For AlGaIn2O6 (Cm), the density should reach 5.75 g/cm³, within 0.01 g/cm³. The biaxial strain in the (100) plane needed is found with SevenNet-0 in SevenNet. The choice is limited to -4.5, -3, -1.5 and 0 %, since runs are possible only there.

Starting at 0 %, the value is 5.59 g/cm³.

-3 % comes next and gives 5.75 g/cm³. It was chosen because the value so far is too low and stretching a crystal usually lowers its density. The search therefore ends, since the result is within the tolerance.